# A worked search: ionisation energy across films that contain calcium

We have 10 films that contain calcium. We want one with an ionisation energy of 3.847 eV, give or take 0.100 eV. Each candidate is calculated in turn, using HSE06@PBE in GPAW. Keep in mind where the structures come from. They were relaxed earlier with PBE.

The table below lists the band gap for each candidate. These values come from earlier calculations.

| candidate | crystal structure | film | band gap (eV) |
|---|---|---|---|
| SrCaGe(001) | Pnma | 9.2 Å | 0.429 |
| BaSr2CaO4(11-20) | – | 8 Å, Ca at the surface | 3.266 |
| Ca2ClF3(11-20) | R3m | 7.8 Å | 6.505 |
| CaMg2Sb2(0001) | P-3m1 | 22.7 Å | 1.771 |
| Ca3Se2S(11-20) | P-6m2 | 10.2 Å | 3.149 |
| Ca4ZnO5(110) | I4/m | 21.1 Å | 3.693 |
| CaGaGeH(11-20) | P3m1 | 8.3 Å | 1.067 |
| CaMgGe(110) | half-Heusler | 9.6 Å | 1.051 |
| CaSeO3(110) | Pnma | 7.8 Å | 5.573 |
| Ca4AsPI2(010) | C2/m | 8.7 Å | 2.062 |

We can use a trend seen in films that contain calcium. Those with a larger band gap mostly have a higher ionisation energy.

We start with CaSeO3(110). The result is 7.073 eV. Too high, so the next pick has a smaller band gap. That is CaMgGe(110), at 1.051 eV, and it comes out at 3.804 eV. This crystal meets the target, 3.847 eV, and we stop after two runs.